Using GPAW with r2SCAN+D3(BJ), the effective hole mass was computed candidate by candidate to find which of 10 crystals that contain phosphorus comes to 1.063 mₑ within 0.040 mₑ.

Listed below is the minimum direct gap for each candidate, as known from earlier calculations.

| candidate | minimum direct gap (eV) |
|---|---|
| GaP (R-3m) | 1.611 |
| PHF2 (P2_12_12_1) | 3.405 |
| AuSbP2Se6 (C2) | 1.398 |
| CaBe2P2 (P-3m1) | 1.733 |
| AlB3PN3 (P3m1) | 0.956 |
| Al4PN3 (P-6m2) | 1.968 |
| NaSbP2Se6 (C2) | 1.599 |
| AlB3P4 (Cm) | 1.019 |
| Zn2PI (P3m1) | 1.256 |
| SbPO4 (P2_1/m) | 5.041 |

For crystals that contain phosphorus, earlier results indicate that the effective hole mass is mostly larger where the minimum direct gap is larger. This relation was used to choose candidates.

For AlB3PN3, the first candidate, the result is 0.250 mₑ. Below target. Next is PHF2, chosen for its larger minimum direct gap (3.405 eV), with the result 1.151 mₑ. Too high. A crystal with a smaller minimum direct gap is chosen, Al4PN3 (1.968 eV), and gives 1.670 mₑ. This step, to Al4PN3, took the result away from the target despite the rule of thumb, and the minimum direct gap is therefore not all that matters. As the value is above the target, AlB3P4 is chosen next for its smaller minimum direct gap of 1.019 eV, and it gives 0.326 mₑ. Next, NaSbP2Se6 is chosen, since its minimum direct gap of 1.599 eV lies nearest to 1.539 eV, where a straight line through the last two results meets the target. It gives 1.052 mₑ. The search thus ends with this crystal, which meets the target within the tolerance.